Choice of strain along [010] under uniaxial stress for a required uniaxial stress in TiTa2WSi4 (Pmm2)

For TiTa2WSi4 (Pmm2), which strain along [010] under uniaxial stress gives a uniaxial stress of 2.15 GPa within 0.20 GPa? Calculations with r2SCAN in VASP answer this. We can run at -1, -0.5, +0.5 and +1 % and at no other setting.

First run, at -0.5 %: -0.78 GPa. It is known that more stretching needs more tensile stress. The value is too low, so +0.5 % is the next setting. It gives 0.99 GPa.

A linear estimate puts the target near +1.16 %. The run at +1 %, the nearest available, gives 2.11 GPa. The target was 2.15 GPa. This result is within the tolerance, so the search stops.